The aim is to establish the shear strain between [001] and [100] for which the mean nearest-neighbour distance of TiMoSi2 (Pmn2_1) lies within 0.001 Å of 2.494 Å. To this end, runs at several settings were made with PBEsol in VASP. It should be understood that results can be obtained solely at 0, +1.5, +3 and +4.5 %.

The search begins at +4.5 %, where the value obtained is 2.479 Å. The search began at a setting at the edge of the range, where the value proved too low. This leaves settings on a single side, of which +1.5 % comes next. Its result is 2.494 Å. This result agrees with the target of 2.494 Å within the tolerance, and the search ends after two runs.